**Finding a crystal with a target volume per atom among crystals of space group P-6m2**

We want to find, among 13 crystals of space group P-6m2, one with a volume per atom of 14.6 Å³ (within 0.8 Å³). Each candidate is calculated in turn using PBE in the unnamed plane-wave code.

The mean atomic mass is already known for every candidate, as listed below.

| candidate | mean atomic mass (u) |
|---|---|
| VMo3Se8 | 81 |
| BeAl3 | 22 |
| BaY3Si | 86 |
| TiSiTe3 | 92 |
| AlIn2N3 | 50 |
| BP4 | 27 |
| BaTa2Cu | 141 |
| NbMo2S6 | 53 |
| Be2S | 17 |
| Mg2Ge2N | 42 |
| Mg5ZrN2 | 30 |
| Ba | 137 |
| GeCl5 | 42 |

For crystals of space group P-6m2, earlier results show that those with a higher mean atomic mass mostly have a larger volume per atom. That helps decide which candidate to try next.

1. First up is AlIn2N3, and its volume per atom is 19.6 Å³.
2. Too high, so the next choice is Mg2Ge2N, whose mean atomic mass is lower at 42 u. The result is 19.7 Å³.
3. The rule of thumb fails for Mg2Ge2N, whose result is further off. The mean atomic mass is only part of the picture, so the search continues. Since the result is too high, I moved to a crystal with a lower mean atomic mass, namely Mg5ZrN2 (30 u), which gives 17.1 Å³.
4. Fitting a straight line to the last two results suggests a mean atomic mass of about 18 u. Among the remaining candidates, Be2S (17 u) is nearest, and it gives 13.6 Å³.
5. A linear estimate based on the last two results points to a mean atomic mass of around 21 u. I took BeAl3, whose mean atomic mass of 22 u is closest, and got 14.8 Å³.

With this result the crystal counts as a match for 14.6 Å³, and no further candidates need to be checked.